Which of the crystals that contain germanium comes closest to a target maximum zone-centre phonon frequency without LO shift?

The task is to find, among 11 crystals that contain germanium, one whose maximum zone-centre phonon frequency without LO shift is 258.3 cm⁻¹ to within 8.0 cm⁻¹. Each candidate is calculated in turn with PET-OMat-S in UPET.

To guide the search, we use the mean atomic mass of each candidate, which is already available:

| candidate | structure | mean atomic mass (u) |
|---|---|---|
| GeBi2Te3Se | Imm2 | 136 |
| WSiGe | Cmcm | 95 |
| MgCu2GeTe4 | I-4 | 92 |
| Ni3SiGe | Cmcm | 55 |
| Ti2Mo2Si3Ge | Pm | 56 |
| W4Si7Ge | Pm | 84 |
| Ge2SnPb | P3m1 | 118 |
| CaCuGeSe3 | P-6 | 69 |
| Si2Ge3Sn3 | P3m1 | 79 |
| Si2Ge2Sn | R3m | 64 |
| Pd4SiGe3 | R3 | 84 |

Since earlier results for crystals that contain germanium show the maximum zone-centre phonon frequency without LO shift mostly falling as the mean atomic mass rises, we choose candidates with this in mind.

For the first candidate, Ti2Mo2Si3Ge, we obtain a maximum zone-centre phonon frequency without LO shift of 413.5 cm⁻¹. Too high. We therefore choose MgCu2GeTe4, whose mean atomic mass is higher (92 u), and find 254.3 cm⁻¹. This is the crystal we were looking for, so the search ends after two runs.